## Locating a chosen band gap among crystals with the rutile structure

Among 14 crystals with the rutile structure, we look for one whose band gap comes to 3.284 eV, allowing 0.200 eV. The band gap is obtained with HSE06 in the unnamed code, candidate by candidate. For the structures themselves, a prior relaxation with PBEsol was used. For every candidate the mean atomic mass is known in advance. The values are given below.

```
candidate  mean atomic mass (u)
WO2                       71.95
GeO2                      34.88
NbO2                      41.63
CoF2                      32.31
NiF2                      32.23
ZnF2                      34.46
MnF2                      30.98
TiO2                      26.62
RuO2                      44.36
HfO2                      70.16
SiO2                      20.03
SnO2                      50.24
MoO2                      42.65
FeF2                      31.28
```

Previous results for crystals with the rutile structure indicate that a higher mean atomic mass mostly comes with a smaller band gap. Candidates are chosen with this in mind. Calculated first, MoO2 has a band gap of 0.000 eV. Below the target as it is, this result calls for a crystal with a lower mean atomic mass. The choice falls on TiO2, with 26.62 u, which gives 3.402 eV. Here the target of 3.284 eV is met, and the crystal in question has been found after two runs.